Task: find the strain along [1-100] under uniaxial stress that brings the density of Co4Si3Ge (R3) to 7.25 g/cm³. The result may deviate by 0.01 g/cm³. We compute with MACE-MPA-0 in MACE. The search is limited to the settings -2, -1, 0, +1 and +2 %.

A run at 0 % comes first. It returns 7.32 g/cm³. The value so far is too high. We know that stretching a crystal usually lowers its density. The next setting is therefore +2 %. It gives 7.25 g/cm³. This matches the target of 7.25 g/cm³ within the tolerance. The search ends after two runs.